Which of 10 crystals of four elements has a net spin moment per atom of 0.45 μB, within 0.01 μB? We answer this by calculating the net spin moment per atom with r2SCAN in VASP, one candidate after the other. All structures were first relaxed with PBE and then used as they were.

The table below lists the density of states near the Fermi level of every candidate, as known from earlier calculations.

| candidate | structure | DOS within 0.2 eV of the Fermi level (states/eV per atom) |
|---|---|---|
| LaTiAl2O6 | P-3m1 | 0.351 |
| Al4CoNi2Ru | R-3m | 0.229 |
| Sr2HfRuO6 | I4/m | 0.283 |
| Al2FeRuO6 | C2/m | 0.459 |
| MnNiPdPt | Pmmm | 0.590 |
| Sr2RuSnO6 | P4/mmm | 0.205 |
| TiCoNiAg | P4mm | 0.418 |
| Ba2HfVO6 | P4/mmm | 0.203 |
| Al2RuBiO6 | R3 | 0.399 |
| TaMnMoP3 | R3 | 0.473 |

The search is guided by a trend seen in earlier results for crystals of four elements. Those with a higher density of states near the Fermi level mostly also have a larger net spin moment per atom.

We start with Al2RuBiO6, which gives 0.10 μB.

The target lies above this result, so the search continues with TaMnMoP3, which has a higher density of states near the Fermi level of 0.473 states/eV per atom. It yields 0.46 μB.

Its result is within the tolerance, so the search stops here with this crystal as the answer.